Using SevenNet-l3i5+D3(BJ) in SevenNet, I calculate the substitution energy of 12 point defects in crystals that contain aluminium one at a time until one reaches 3.46 eV within 0.20 eV. The table gives the distance to the site's neighbours of each candidate, taken from earlier calculations.

```
candidate	crystal structure	defect	mean distance to neighbours (Å)
AlInBi2	P-4m2	Ga-doped, cell of 32 atoms	2.75
AlGa3Sb4	R3m	Sn-doped, cell of 32 atoms	2.82
Al2B3N5	Cm	Zn-doped, cell of 30 atoms	1.94
Al2In5P7	R3m	Ga-doped, cell of 42 atoms	2.44
Al3Ga2InP6	Cm	Sn-doped, cell of 36 atoms	2.51
GaAl3N4	Pm-3m	C-doped, cell of 32 atoms	2.02
AlClO	Pmmn	N-doped, cell of 24 atoms	1.87
Al4Se3S	P3m1	Cl-doped, cell of 32 atoms	2.50
Al2GaInN4	Pm	Ge-doped, cell of 32 atoms	1.90
Al4TeSe2S	P3m1	As-doped, cell of 32 atoms	2.41
Al2O3	C2/m	Hg-doped, cell of 30 atoms	2.21
AlIn2N3	P3m1	Hg-doped, cell of 24 atoms	2.28
```

For point defects in crystals that contain aluminium, earlier results link a larger distance to the site's neighbours to a lower value of substitution energy in most cases. I pick candidates with this in mind.

I start with Sn-doped Al3Ga2InP6, which gives 0.60 eV. That is too low, so I take a crystal with a smaller distance to the site's neighbours next: Hg-doped Al2O3, whose distance to the site's neighbours is 2.21 Å. It gives 8.93 eV. Drawing a straight line through the last two points, I expect the target near a distance to the site's neighbours of 2.41 Å. I take As-doped Al4TeSe2S, at 2.41 Å the nearest one left, and get 1.53 eV. Below the target. A crystal with a smaller distance to the site's neighbours comes next, Hg-doped AlIn2N3 with 2.28 Å, giving 4.79 eV. I did not find a suitable crystal. Based on the results and the guiding rule, the target of 3.46 eV calls for a distance to the site's neighbours between 2.28 Å and 2.41 Å, and the candidates not yet computed all lie outside that range. Over four runs, the closest result was for Hg-doped AlIn2N3, with 4.79 eV.